Target: a Sommerfeld coefficient of 9.72 mJ/(K²·mol of atoms) for Ni3Pt (Cu3Au type), within 0.02 mJ/(K²·mol of atoms). Parameter: strain along [110] under uniaxial stress. Method: PBEsol+DMFT in w2dynamics. Structures were taken from a prior relaxation with PBEsol. The DMFT results are for the paramagnetic state at 600 K. Permitted settings for the runs: -1.5, 0, +1.5 and +3 %.

A first calculation at 0 % yields 9.67 mJ/(K²·mol of atoms).

As the value is too low and one run gives no direction, a second calculation is performed at +1.5 %, with the result 9.73 mJ/(K²·mol of atoms).

The deviation from the target is within the tolerance, which ends the search.